Target: a maximum zone-centre phonon frequency without LO shift of 705 cm⁻¹ for GaN (wurtzite), within 2 cm⁻¹. Variable: biaxial strain in the (0001) plane. Method: r2SCAN in the unnamed code. The set of possible settings is fixed. It consists of -2, -1, 0, +1 and +2 %.

At 0 %, the first run gives 697 cm⁻¹.
This is too low. One run does not show the direction. A second run at -2 % gives 715 cm⁻¹.
By a linear estimate the target lies near -0.9 %. The nearest setting available is -1 %. Result: 706 cm⁻¹.
The result is close enough to the target 705 cm⁻¹. No further run is needed.